At which strain along [110] under uniaxial stress does SiC (zinc blende) have a lattice thermal conductivity at 300 K of 489 W/(m K), within 4 W/(m K)? The calculations below, done with PET-MAD-S 1.6 in UPET, answer this. We can only run the calculations at -2.4, -1.2, 0, +1.2 and +2.4 %.

I started at +2.4 %, which gives 429 W/(m K). With the first run at the limit of the range giving a value that was too low, every remaining setting lies on one side of it. Next in line was 0 %, which gave 464 W/(m K). From a straight line through the last two points, the target falls at about -1.7 %. At -1.2 %, the nearest setting, the result is 489 W/(m K). So the setting is -1.2 %: it gives 489 W/(m K), close enough to 489 W/(m K).